# Candidate search by longitudinal speed of sound across crystals that contain calcium

Using UPET with PET-OMat-S, 12 crystals that contain calcium are screened one at a time for a longitudinal speed of sound of 4.3 km/s, within 0.2 km/s.

For each candidate, the mean nearest-neighbour distance is already known from earlier calculations:

<table>
<tr><th>candidate</th><th>structure</th><th>mean nearest-neighbour distance (Å)</th></tr>
<tr><td>CaMgAsBr</td><td>Pmm2</td><td>2.7056</td></tr>
<tr><td>CaCd</td><td>CsCl type</td><td>3.3351</td></tr>
<tr><td>Na3CaYS4</td><td>P-43m</td><td>2.7072</td></tr>
<tr><td>CaAuSb</td><td>P6_3mc</td><td>2.9030</td></tr>
<tr><td>Ca4I5Br3</td><td>Cm</td><td>3.0152</td></tr>
<tr><td>SrCaTi2O6</td><td>Fm-3m</td><td>2.1203</td></tr>
<tr><td>Ca2TiMnO6</td><td>P4/mmm</td><td>2.0619</td></tr>
<tr><td>Ca3LaIn4</td><td>I-4m2</td><td>3.3018</td></tr>
<tr><td>CaCdPCl</td><td>Pmm2</td><td>2.6337</td></tr>
<tr><td>BaCaLi2As2</td><td>P-3m1</td><td>2.8490</td></tr>
<tr><td>CaSn3</td><td>Cu3Au type</td><td>3.3754</td></tr>
<tr><td>CaHgSn2</td><td>P4/mmm</td><td>3.3239</td></tr>
</table>

As earlier results for crystals that contain calcium show, a larger mean nearest-neighbour distance usually means a lower longitudinal speed of sound. Candidates are chosen with this in mind.

A first calculation for Ca3LaIn4 returns 3.6 km/s. That is too low, so a crystal with a smaller mean nearest-neighbour distance is next: Ca4I5Br3, with a mean nearest-neighbour distance of 3.0152 Å. It gives 2.3 km/s. Against expectation, Ca4I5Br3 lands further from the target. Mean nearest-neighbour distance alone does not decide the outcome, and the search goes on. With the result too low, the search moves to CaCdPCl, whose mean nearest-neighbour distance is 2.6337 Å, a smaller value. It yields 4.3 km/s. That matches the target of 4.3 km/s, and the search ends after three runs.